At which strain along [111] under uniaxial stress does BaZrO3 (cubic perovskite) reach a transverse strain of −0.187 %, within 0.030 %? We answer that by running PBE calculations in SIESTA. Keep in mind that the choices are -1, -0.5, +0.5 and +1 %. We can't do a run at any other setting.

We start at −1 % and get 0.266 %. We know that a crystal that is stretched in one direction usually shrinks across it. With the current value too high, the sensible next step is +0.5 %, and that gives −0.127 %. The last step went the right way but not far enough, so we go further, to +1 %. That gives −0.256 %. At this point there's nothing left to try: +0.5 % and +1 % are neighbours, −0.187 % lies between their results, and both are outside the tolerance. The nearer one is +0.5 %, giving −0.127 %. A linear estimate places the target at about +0.73 %.